To identify which of 9 films that contain calcium has an ionisation energy of 3.948 eV within 0.100 eV, we calculate the candidates one at a time with r2SCAN in the unnamed code. We collect the band gap of the candidates, taken from earlier calculations, in the following table.

```
candidate,crystal structure,film,band gap (eV)
Sr2Ca2Bi2O(100),Imm2,9.6 Å,0.48
CaMoO4(101),I4_1/a,4.7 Å,4.82
Sr4Ca6S5F10(11-20),–,"10 Å, Sr at the surface",3.22
CaZn2CdO4(110),–,"9 Å, Ca at the surface",0.81
CaCu2S2(11-20),P-3m1,3.8 Å,1.75
CaRu2O6(11-20),P-31m,5.2 Å,0.29
CaLi2SiO4(100),I-42m,5.0 Å,4.02
CaF2(311),fluorite,21.2 Å,6.60
SrCa4O5(010),C2/m,3.4 Å,2.69
```

We rely on earlier results for films that contain calcium, in which a larger band gap mostly accompanies a higher ionisation energy, to select among the candidates.

Starting with CaF2(311), we find an ionisation energy of 7.662 eV.

Since the result is too high, the next candidate has a smaller band gap. For CaCu2S2(11-20) (1.75 eV), we obtain 4.085 eV.

The last two results place the target at a band gap of about 1.56 eV on a straight line. Nearest among the remaining crystals is CaZn2CdO4(110) (0.81 eV), which gave 3.989 eV.

This crystal therefore matches the target of 3.948 eV, and the search stops after three runs.